Searching crystals of three elements for a target band gap

Which of 14 crystals of three elements has a band gap of 4.0 eV, within 0.1 eV? Band gap is calculated one candidate at a time with EV93 in VASP 6.6.1. All structures had been relaxed with HSE06 before these calculations.

Mean atomic mass is known for all candidates and listed here:

| candidate | structure | mean atomic mass (u) |
|---|---|---|
| Zn3HgS4 | P3m1 | 65.6 |
| NbGaO4 | P2/c | 37.8 |
| Bi2SeO2 | I4/mmm | 105.8 |
| Zn2HgSe3 | P1 | 94.7 |
| VCuO3 | R-3 | 32.5 |
| SiSn3O8 | P3m1 | 42.7 |
| ZnCN2 | I-42d | 26.4 |
| AlAgS2 | I-42d | 49.7 |
| CoAs2O6 | P-31m | 33.9 |
| Cu2SiS3 | Cmc2_1 | 41.9 |
| Si3SnO8 | P3m1 | 27.6 |
| Sc2TeS2 | Immm | 56.3 |
| AgGaS2 | I-42d | 60.4 |
| CaSiO3 | cubic perovskite | 23.2 |

Among crystals of three elements, a higher mean atomic mass has mostly gone with a smaller band gap in earlier results. The choice follows this. The first candidate, Bi2SeO2, gives 0.8 eV. The value lies below the target, and a candidate with a lower mean atomic mass is taken: Cu2SiS3 (41.9 u), which gives 1.5 eV. The result is too low, so CaSiO3 follows, its mean atomic mass lower at 23.2 u. Result 4.2 eV. Linear estimate from the last two results: mean atomic mass about 24.6 u. Closest remaining is ZnCN2, at 26.4 u, giving 4.0 eV. This is the crystal sought, found after four runs.